The task is to find, among 11 crystals that contain phosphorus, a crystal whose minimum direct gap is 0.618 eV to within 0.070 eV. I run G0W0@PBE calculations in VASP for one candidate after another. The crystal structures used here had already been relaxed with PBE. The mean atomic mass of each candidate is already known and is listed below.

| candidate | mean atomic mass (u) |
|---|---|
| Al3GaP2N2 (Pm) | 30.1 |
| Al4AsP3 (P-43m) | 34.5 |
| GaIn3P4 (P-4m2) | 67.3 |
| NaLaPI (P4/mmm) | 79.9 |
| Sc2BeP2Te (P-6m2) | 48.1 |
| AlInSbP (Pmm2) | 73.6 |
| Ga4As3P (Pmm2) | 66.8 |
| Mg3P2 (Pn-3m) | 27.0 |
| Al3GaAs2P2 (Pmm2) | 45.3 |
| SnPN3 (Amm2) | 38.3 |
| Al3GaP4 (P-43m) | 34.3 |

I choose the next candidate using a trend from earlier results: in crystals that contain phosphorus, a higher mean atomic mass mostly comes with a smaller minimum direct gap.

I start with GaIn3P4, whose minimum direct gap comes out as 1.057 eV. The result lies above the target. Next I take NaLaPI, with a higher mean atomic mass of 79.9 u, and obtain 0.351 eV. Fitting a straight line through the two latest results, I estimate a mean atomic mass of about 75.1 u. No remaining crystal is closer than AlInSbP, with 73.6 u, which gives 0.656 eV. With this crystal I have found the one with 0.618 eV, after three runs in all.